Shear strain between [100] and [010] as a control on the mean nearest-neighbour distance of MoSiGe (Cmcm)

We ask at which shear strain between [100] and [010] the mean nearest-neighbour distance of MoSiGe (Cmcm) reaches 2.646 Å, within 0.001 Å, and answer with PET-OMat-S calculations in UPET. The answer has to come from a fixed set of settings, because runs are possible only at 0, +1.12, +2.25 and +3.38 %.

A first calculation at +3.38 % gives 2.628 Å.

Our first choice is the setting at one end of the range, and the result is too low. Only one side is left to search. We continue with +1.12 %, which gives 2.643 Å.

The last step goes the right way but not far enough, so we move on to 0 %. It gives 2.646 Å.

The result matches 2.646 Å within the tolerance, which ends the search.